### Selection among crystals that contain hafnium by formation energy

Target: formation energy = -0.9355 eV/atom ± 0.0500 eV/atom. Candidates: 11 crystals that contain hafnium. Method: PET-OMat-S in UPET, one candidate per run.

The mean nearest-neighbour distance of each candidate is known from earlier calculations and is listed below.

\begin{tabular}{lrr}
\hline
candidate & structure & mean nearest-neighbour distance (Å) \\
\hline
ZrHf2Nb2N5 & R3m & 2.23 \\
Hf3Ti2CN4 & R3m & 2.21 \\
HfTi3Si4 & Pmc2\_1 & 2.51 \\
ZrHf3Ti2N6 & Pm & 2.20 \\
Hf4VN5 & R-3m & 2.22 \\
Hf5NbN6 & C2/m & 2.23 \\
HfV2 & cubic Laves & 2.73 \\
HfWSi & Ima2 & 2.61 \\
ZrHf2TiWN5 & Imm2 & 2.20 \\
Hf2TaC3 & Immm & 2.28 \\
SrHfSb2Se2 & P4mm & 2.89 \\
\hline
\end{tabular}

Rule from earlier results, limited to crystals that contain hafnium: a larger mean nearest-neighbour distance mostly goes with a higher formation energy. This rule guides the choice. The first candidate is Hf4VN5, with a formation energy of -1.6412 eV/atom. Too low. Next: HfTi3Si4, with a larger mean nearest-neighbour distance (2.51 Å). Result: -0.7653 eV/atom. Since the value lies above the target, Hf2TaC3 is chosen for its smaller mean nearest-neighbour distance of 2.28 Å. It yields -0.9260 eV/atom. This is the crystal sought. The search is complete after three runs.